Screening of crystals that contain oxygen for a target value of density

Among 8 crystals that contain oxygen, a crystal with a density of 6.943 g/cm³ ± 0.100 g/cm³ is sought. Candidates are calculated one after another using SevenNet at the SevenNet-0 level. The mean atomic mass is known for all candidates, as shown in the table.

| candidate | structure | mean atomic mass (u) |
|---|---|---|
| TiIr3O8 | P2/m | 62.71 |
| ScGa3O6 | Cm | 35.01 |
| TiSnO4 | P-3m1 | 38.43 |
| HfSnO4 | C2/m | 60.20 |
| HfGeO4 | I-4m2 | 52.52 |
| GaAg3O3 | R32 | 63.05 |
| Ba2MgB6O12 | R-3 | 26.47 |
| NbBO4 | I4_1/amd | 27.95 |

In earlier results for crystals that contain oxygen, the mean atomic mass and the density mostly rise together: a higher mean atomic mass goes with a higher density. This trend is used in selecting the next candidate.

1. Starting with Ba2MgB6O12, a value of 3.655 g/cm³ was obtained.
2. As the last result is too low, HfGeO4, with a higher mean atomic mass (52.52 u), was calculated next and gave 6.887 g/cm³.

With this result inside the tolerance, the search among the crystals was concluded after two runs.